The aim is the biaxial strain in the (001) plane at which Pb3Se2S (Immm) has a volume per atom of 28.96 Å³, within 0.06 Å³. Runs with r2SCAN in the unnamed code are used to find it. The available settings are limited to 0, +1.2, +2.4 and +3.6 %.

A first calculation at 0 % yields 28.52 Å³. So far the value was too low. The next setting, +1.2 %, lies on the side indicated by the fact that stretching a crystal usually gives it more volume. Its result was 28.84 Å³. Since the target was not yet reached, the search goes further to +2.4 %, which gives 29.15 Å³. No available setting meets the target of 28.96 Å³. The results for the neighbouring settings +1.2 % and +2.4 % bracket it, but both lie outside the tolerance. +1.2 % comes closest, at 28.84 Å³. A straight line between the two results crosses the target near +1.7 %.